Calculations with PBEsol in VASP, done one candidate at a time, are used to find which of 16 point defects in crystals that contain aluminium has a maximum gap near the Fermi level of 2.91 eV within 0.10 eV. The table lists the distance to the site's neighbours for each candidate, known from earlier calculations.

| candidate | crystal structure | defect | mean distance to neighbours (Å) |
|---|---|---|---|
| CsAlO2 | Fd-3m | Sn-doped, cell of 32 atoms | 2.001 |
| Al7Te10 | R32 | Zn-doped, cell of 34 atoms | 2.613 |
| Al5InP6 | C222 | Te-doped, cell of 24 atoms | 2.711 |
| Al2CdS4 | I-4 | Ge-doped, cell of 35 atoms | 2.401 |
| AlGa3Sb4 | Pmm2 | Sn-doped, cell of 32 atoms | 2.618 |
| YSc3Al2N6 | Cm | 16.7% C | 2.275 |
| AlSb | zinc blende | Ga-doped, cell of 54 atoms | 2.657 |
| GaAl3N4 | P-43m | Pb-doped, cell of 32 atoms | 2.243 |
| Al2GaInO6 | R3 | 8.33% N | 2.018 |
| Al5Sb2As2P | Cm | S-doped, cell of 30 atoms | 2.458 |
| Al3GaIn2Sb6 | Cm | 5.56% Te | 2.848 |
| Al4SbAs3 | Cm | Ga-doped, +1.2% biaxial strain in the (10-10) plane, cell of 32 atoms | 2.546 |
| Sc2AlGaO6 | R3 | Ti-doped, cell of 40 atoms | 2.063 |
| Al2GaSb3 | Imm2 | Se-doped, cell of 30 atoms | 2.606 |
| AlGa5N6 | P3m1 | O-doped, cell of 48 atoms | 2.003 |
| GaAlN2 | Cm | 12.5% Si | 1.788 |

For point defects in crystals that contain aluminium, earlier results show that the maximum gap near the Fermi level is mostly smaller where the distance to the site's neighbours is larger. This rule guides which candidate comes next.

1. Sn-doped CsAlO2 comes first. Its maximum gap near the Fermi level is 2.77 eV.
2. With the result too low, GaAlN2 with 12.5% Si is chosen for its smaller distance to the site's neighbours of 1.788 Å. It returns 2.86 eV.

This is the crystal the search was looking for, found after two runs.